### Band gap across crystals that contain hafnium: search for a target value

We search 11 crystals that contain hafnium for a band gap of 3.2 eV, within 0.1 eV, running PBE in VASP on a single candidate at each step. The following table gives the mean atomic mass of the candidates, known before the search.

```
candidate           mean atomic mass (u)
HfSnO4 (R-3m)                       60.2
Hf4CS2N (P-31m)                    100.5
ZrHfSe4 (P-4m2)                     97.6
NaLaHfSnO6 (F-43m)                  55.5
HfGeTe4 (Cmc2_1)                   126.9
HfSiO4 (P-42_1m)                    45.1
Hf2Mo2C3 (R3m)                      83.6
ZrHf2C3 (Cmmm)                      80.7
HfPbO4 (P-4m2)                      74.9
HfSnO4 (P2_12_12)                   60.2
Hf2TaNbC4 (P2/m)                    84.9
```

Among crystals that contain hafnium, a higher mean atomic mass mostly goes with a smaller band gap, according to earlier results. The search uses this to choose among the candidates.

We start with HfPbO4, which gives 0.3 eV. The result lies below the target. We move to a lower mean atomic mass and take HfSiO4 (45.1 u), which yields 3.2 eV. This crystal is the one the search looks for, so the search ends here.